The volume per atom across crystals of space group Imma that contain fluorine: looking for a given value

Which of 13 crystals of space group Imma that contain fluorine has a volume per atom of 17.2 Å³, within 0.2 Å³? To find out, I calculated the volume per atom for one candidate at a time. I used PBE+U in VASP. The following table gives the mean atomic mass of each candidate, which is already known.

| candidate | mean atomic mass (u) |
|---|---|
| KMgVF6 | 25.37 |
| Na2VZnF7 | 26.84 |
| CsMnCoF5 | 42.72 |
| CsFePtF5 | 59.85 |
| RbLiMnF6 | 29.04 |
| KVFeF6 | 28.87 |
| KMnAlF6 | 26.11 |
| K2CrCdF7 | 34.14 |
| Li2VNiF7 | 23.32 |
| CsLiVF6 | 33.86 |
| CsVMnF6 | 39.20 |
| SrMn2TlF7 | 48.62 |
| CsCrNiF6 | 39.73 |

The choice of candidate follows earlier results. For crystals of space group Imma that contain fluorine, the mean atomic mass and the volume per atom mostly rise together. First, CsLiVF6 is calculated. The result is 16.4 Å³. Since the value is too low, the search moves to a higher mean atomic mass. The next candidate is CsVMnF6, with 39.20 u. It gives 17.6 Å³. This is too high. The next choice is K2CrCdF7, which has a lower mean atomic mass of 34.14 u. Its result is 16.6 Å³. After three runs, no matching crystal was found. The search rule and the earlier results set the expected mean atomic mass between 34.14 u and 39.20 u. However, no untried candidate has a mean atomic mass in this interval. The nearest result belongs to CsVMnF6, with a value of 17.6 Å³.